Adjusting biaxial strain in the (110) plane to reach a chosen mean nearest-neighbour distance in Li2O (antifluorite)

Task: find the biaxial strain in the (110) plane at which the mean nearest-neighbour distance of Li2O (antifluorite) reached 2.0046 Å, within 0.0004 Å. Calculations were run with rigid-ion Morse in LAMMPS 22 Jul 2025. Only the settings 0, +1.2, +2.4 and +3.6 % were available for runs.

Started at 0 %. Result: 2.0020 Å. Result too low. Because stretching a crystal usually moves its atoms apart, the search moved to +2.4 %, which returned 2.0079 Å. A straight line through the last two runs reached the target at about +1.1 %. The nearest available setting was +1.2 %, which gave 2.0049 Å. The search ended here, since the result was inside the tolerance. Total: three runs.